**Finding the right share of P replaced by Sb for a target volume per atom in GaInP2 (R3m)**

My question here is simple: what share of P replaced by Sb brings the volume per atom of GaInP2 (R3m) to 27.114 Å³, give or take 0.500 Å³? To find out, I ran PET-MAD-S 1.6 calculations in UPET. Only the following settings could be computed: 0, 25, 50, 75 and 100 %.

My first run, at 0 %, gives 22.958 Å³.

Because I had started at an extreme setting and fallen short, there was only one direction left to go. I moved to 50 % and obtained 27.374 Å³.

Since this is within the tolerance, there was no need for another run.

Between the runs, an interpolation puts the exact value of 27.114 Å³ at roughly 47.1 %.